## Finding the biaxial strain in its plane that gives WSe2 (single layer) a chosen work function

The task here is to find the biaxial strain in its plane that brings the work function of WSe2 (single layer) to 5.16 eV, with a tolerance of 0.01 eV. The answer comes from calculations with PBE using SIESTA 5.4.2. Calculations are available only at the following settings: -1.2, 0, +1.2 and +2.4 %.

At 0 %, the first calculation gives 5.04 eV.

Too low, then. One result alone does not show the direction, so the next run is at +2.4 %. The result is 5.16 eV. This lies close enough to the target, and we stop here.